**Strain along [0001] under uniaxial stress as a handle on the density of MoN (P6_3/mmc)**

Here's the question: at which strain along [0001] under uniaxial stress does the density of MoN (P6_3/mmc) reach 9.29 g/cm³, to within 0.01 g/cm³? We answer it with PBEsol calculations in VASP. Our options for the calculation are 0, +0.8, +1.6 and +2.4 %. Any answer has to be one of these.

At +2.4 %, the first calculation comes out at 9.18 g/cm³. We are too low at this point. The physics helps here: stretching a crystal usually lowers its density. So we move to +0.8 %, and that gives 9.25 g/cm³.

Drawing a straight line through these two points, the target falls at roughly -0.11 %. We go to 0 %, the closest setting we can use, and get 9.29 g/cm³. Here the result is inside the tolerance, and the search is done after three runs.